Which of 11 crystals that contain tellurium has a Young's modulus of 43.3 GPa, within 2.0 GPa? Runs with Stillinger-Weber in LAMMPS 22 Jul 2025 test one candidate at a time. The mean nearest-neighbour distance of every candidate is known from earlier calculations:

| candidate | structure | mean nearest-neighbour distance (Å) |
|---|---|---|
| Zn4TeSe3 | Cm | 2.481 |
| HgZnTe2 | P-4m2 | 2.689 |
| Zn5Te2Se2S | Cm | 2.463 |
| Cd3Hg3Te4S2 | Pm | 2.658 |
| Zn5HgTe5Se | P3m1 | 2.608 |
| Hg4TeS3 | I-42m | 2.576 |
| HgZnTe2 | R3m | 2.678 |
| Zn2CdHg3Te6 | P3m1 | 2.713 |
| Hg3TeSe2 | P6_3mc | 2.659 |
| Zn2Hg4Te3SeS2 | Pm | 2.545 |
| Hg5TeSe4 | I-4m2 | 2.654 |

The choice uses a trend seen before in crystals that contain tellurium. Crystals of this kind with a larger mean nearest-neighbour distance mostly have a lower Young's modulus.

The search starts with Hg5TeSe4. Result: 46.2 GPa.

The result is too high. Next is a crystal with a larger mean nearest-neighbour distance: HgZnTe2 (R3m), with 2.678 Å. It gives 45.8 GPa.

Too high. So the next candidate has a larger mean nearest-neighbour distance. This is HgZnTe2 (P-4m2), at 2.689 Å. Result: 44.7 GPa.

The result is within the tolerance. This crystal is the answer. The search took three runs.